## Setting the minimum direct gap of Zr3HfO8 (I-42m) by biaxial strain in the (001) plane

At which biaxial strain in the (001) plane does the minimum direct gap of Zr3HfO8 (I-42m) come to 4.127 eV, within 0.020 eV? Calculations with PBE in VASP 6.6.1 answer this. Runs are available only at the following settings: 0, +0.75, +1.5 and +2.25 %.

At 0 %, the first result is 4.222 eV. First run at an extreme setting: value too high. Remaining settings are all on one side. Next run: +1.5 %, result 3.966 eV. From a straight line through the two latest results, the target falls at roughly +0.56 %. The closest available setting is +0.75 %. It yields 4.126 eV. This is within tolerance of the target, and the search ends.